Which of 9 crystals of two elements has a phonon-limited resistivity at 300 K of 10.3 μΩ cm, within 0.3 μΩ cm? We calculate the phonon-limited resistivity at 300 K one candidate at a time with PBEsol in the unnamed code. The table lists the Drude plasma energy of each candidate from earlier calculations.

```
candidate  structure  Drude plasma energy (eV)
Ag3Pt           Pmmm                      6.43
Li3In2          R-3m                      5.43
TiW4            R-3m                      5.64
MgRh       CsCl type                      6.99
MgB2          P6/mmm                      7.13
CuRh2         I4/mmm                      6.27
VRe        CsCl type                      5.97
ScP        rock salt                      3.24
WMo2           P-3m1                      8.16
```

Earlier results for crystals of two elements show that a higher Drude plasma energy mostly goes with a lower phonon-limited resistivity at 300 K. This guides the choice.

For WMo2, the first candidate, the phonon-limited resistivity at 300 K is 5.4 μΩ cm. Below target. TiW4 has a lower Drude plasma energy, 5.64 eV, and gives 5.7 μΩ cm. The value is below the target. We move to a lower Drude plasma energy and try ScP (3.24 eV), which gives 12.3 μΩ cm. Too high. Next is Li3In2, whose Drude plasma energy is higher, at 5.43 eV. The result is 11.4 μΩ cm. No crystal was found. The wanted Drude plasma energy should fall between 5.43 eV and 5.64 eV, going by the results and the rule behind the search. None of the remaining candidates falls there. Li3In2 came closest, with 11.4 μΩ cm. The target was 10.3 μΩ cm.